Finding a crystal with a wanted electronic permittivity among crystals of space group Amm2

Using PBE in VASP, I calculated the electronic permittivity for one candidate at a time, to find which of 8 crystals of space group Amm2 reaches 9.167 within 0.100.

As a starting point, here are the minimum direct gaps of the candidates from earlier calculations.

```
candidate   minimum direct gap (eV)
BaMgTi2O6                      3.23
LiTaO3                         3.62
NaTaO3                         3.11
PbTiO3                         2.61
KTaO3                          2.83
RbTaO3                         3.07
CsRbAu2Se2                     1.84
Al4As3P                        1.45
```

Among crystals of space group Amm2, a larger minimum direct gap has mostly gone together with a lower electronic permittivity in earlier results, and this guided the search.

The first candidate was RbTaO3, for which the electronic permittivity came out as 5.122. As the value was too low, I moved to Al4As3P, whose minimum direct gap of 1.45 eV is smaller. It gave 9.155. The search can stop here, as this crystal matches the target value, 9.167.